It is to be determined which of 12 crystals that contain magnesium reaches an effective electron mass of 0.175 mₑ, with a tolerance of 0.010 mₑ. The calculations are run one candidate at a time in CP2K, with LDA. The crystal structures had been relaxed with r2SCAN before these calculations.

For reference, band gap is listed below for all candidates, taken from calculations made earlier.

```
candidate       structure  band gap (eV)
MgZn4O5             I-4m2           0.96
MgZn3CdSe5           Imm2           0.96
MgCdS2O8             Amm2           3.52
Mg2P2O7              C2/m           5.38
MgCu2SiSe4         Pmn2_1           0.69
Mg3ScAl3In2O12         Cm           2.94
CaMg2ZnCd2O6           Cm           1.15
Mg2As2O7             C2/m           3.28
MgZnSn2O6              R3           1.62
CaMgCdO3             C2/m           1.58
Mg3Zn2CdO6             Cm           1.39
MgAl2SnO6             R32           1.68
```

The candidates were chosen with the help of a trend seen in earlier results for crystals that contain magnesium: where the band gap is larger, the effective electron mass is mostly larger as well.

1. The search is started with Mg3Zn2CdO6. Its effective electron mass is found to be 0.238 mₑ.
2. With the result above the target, MgZn4O5 is calculated next, as its band gap of 0.96 eV is smaller. This yields 0.177 mₑ.

The search is complete at this point. The crystal sought is this one, found after two runs.